# Tuning the lattice parameter a of TiSe2 (CdI2 type) by pressure

The question here is which pressure gives TiSe2 (CdI2 type) a lattice parameter a of 3.464 Å, within 0.002 Å, and we settled it with PBE+D3(BJ) calculations in VASP 6.6.1. Calculations are available only at 0, 0.5, 1, 1.5 and 2 GPa, so the answer is limited to these settings.

We started at 0 GPa, which gives 3.481 Å. The value so far is too high, and since pressure usually shortens the lattice parameters, the next run moved to 0.5 GPa, which gave 3.472 Å.

From a straight line through the two latest points, the target should lie at about 0.94 GPa. The closest setting, 1 GPa, gives 3.463 Å. That is close enough to the target, 3.464 Å, and the search stops here after three runs.